Here the task is to find the uniaxial strain along z that brings the energy above the undeformed crystal of ZnSnAs2 (chalcopyrite) to 6.3 meV/atom, with a tolerance of 0.3 meV/atom. The runs are done with PBEsol in the unnamed code. The runs I have available cover +0.75, +1.5, +2.25 and +3 % and nothing in between.

My first calculation is at +0.75 %. It gives 0.4 meV/atom. The value so far is too low. Since the energy rises as the crystal is deformed further, I move to +1.5 %, which gives 1.6 meV/atom. That moved in the right direction, though not far enough. The next run is at +2.25 %, further on, and gives 3.6 meV/atom. I have not gone far enough yet, although the direction is right. At +3 % I get 6.3 meV/atom. The result lies within the tolerance of the target, so I am done after four runs.